The aim is to find, among 16 crystals that contain cobalt, one whose formation energy is 0.1946 eV/atom to within 0.0300 eV/atom. Each candidate is calculated in turn with PET-OMat-S, using UPET.

From earlier calculations, the mean nearest-neighbour distance is already known for every candidate:

```
candidate          mean nearest-neighbour distance (Å)
Nb4CoP (P4/mcc)                                 2.5810
Co2Ag3PdSn2 (Pm)                                2.6822
CoCuAgSn (F-43m)                                2.7187
ScCo3C (Pm-3m)                                  2.0609
CoPd3Si8 (Cmmm)                                 2.3937
NbAl10Co (R-3)                                  2.7062
TiCo (P4/nmm)                                   2.4852
Mn4Al5Co (P4/mmm)                               2.5701
CoNi6Pt (Pmm2)                                  2.4795
CoPdSi2 (P4mm)                                  2.3573
CoNiSi2Ge2 (P4mm)                               2.3698
AlCoAg2 (R-3m)                                  2.7670
Ti4Fe3Co (Im-3m)                                2.5632
CoNiSi4 (R-3m)                                  2.3129
MnCoPt6 (P4/mmm)                                2.7486
Co7Ir (Fmmm)                                    2.4760
```

For crystals that contain cobalt, earlier calculations suggest that the mean nearest-neighbour distance and the formation energy tend to rise together: a larger mean nearest-neighbour distance mostly means a higher formation energy. That guides which candidate to try.

1. Our first calculation is for NbAl10Co and gives -0.1601 eV/atom.
2. Below the target. AlCoAg2 has a larger mean nearest-neighbour distance, 2.7670 Å, and gives 0.2187 eV/atom.

That fits the target of 0.1946 eV/atom, so this crystal is the answer.